**Search over pressure for a target lattice parameter c of Ti3Al2Mo3C4 (P3m1)**

At which pressure does Ti3Al2Mo3C4 (P3m1) reach a lattice parameter c of 18.5842 Å, within 0.0100 Å? This is determined by calculations with r2SCAN in VASP. The data set contains runs at 0, 2.5, 5, 7.5 and 10 GPa and at no other settings.

At 0 GPa, the first calculation yields 18.6656 Å.

Value so far: too high. Physically, pressure usually shortens the lattice parameters. The search therefore moves to 2.5 GPa, with the result 18.5846 Å.

The result matches 18.5842 Å within the tolerance. The search ends after two runs.